Which of 14 crystals of space group Pm has a bulk modulus of 227.4 GPa, within 7.0 GPa? The bulk modulus is calculated with PET-OMAD-S in UPET 0.3.1, one candidate at a time.

The table below shows each candidate's formation energy, as found in earlier calculations.

\begin{tabular}{lr}
\hline
candidate & formation energy (eV/atom) \\
\hline
Al2Ga2SbAs3 & -0.30 \\
PdPtSiGe & -0.61 \\
AlIn5B2P8 & -0.07 \\
Ga3In5Sb5P3 & -0.10 \\
AlIn5As3P3 & -0.24 \\
ZrHf3CN3 & -1.65 \\
Sn2Pb6TeSe7 & -0.48 \\
SrCa3Br2N2 & -1.52 \\
ZrHfTi2Si2Ge2 & -0.82 \\
AlIn5Sb4As2 & -0.11 \\
AgAu3Hg4Te4I4 & -0.14 \\
Ti3NbSi4 & -0.82 \\
Pt4Si3Ge & -0.68 \\
Al3GaInB3N8 & -0.85 \\
\hline
\end{tabular}

Among crystals of space group Pm, a higher formation energy has mostly gone with a lower bulk modulus in earlier results. That is used here to pick candidates.

1. Candidate one is AlIn5As3P3, and it gives 61.2 GPa.
2. The result is below the target. Moving to a lower formation energy, we try SrCa3Br2N2 (-1.52 eV/atom), which gives 55.3 GPa.
3. Here the rule of thumb fails: SrCa3Br2N2 lands further from the target. Formation energy is clearly only part of the picture. The search continues. Since the value falls short, we turn to ZrHf3CN3, with a lower formation energy of -1.65 eV/atom. The result is 227.0 GPa.

This crystal fits the target, and the search ends here.